Finding the biaxial strain in the (001) plane for a target density in HfNiSi2 (Pmn2_1)

At which biaxial strain in the (001) plane does the density of HfNiSi2 (Pmn2_1) come to 8.603 g/cm³? The answer is found by calculations with WC in SIESTA. A deviation of up to 0.008 g/cm³ is accepted. Runs are possible only at the following settings: 0, +0.5, +1 and +1.5 %.

The search starts at 0 %. The result is 8.767 g/cm³. The current value is too high. It is known that stretching a crystal usually lowers its density. The search therefore moves to +0.5 %, which gives 8.715 g/cm³.

Fitting a straight line to the last two runs gives an estimate of +1.58 %. The run is made at +1.5 %, the nearest available setting. The result is 8.609 g/cm³. This meets the tolerance. The workflow ends the search.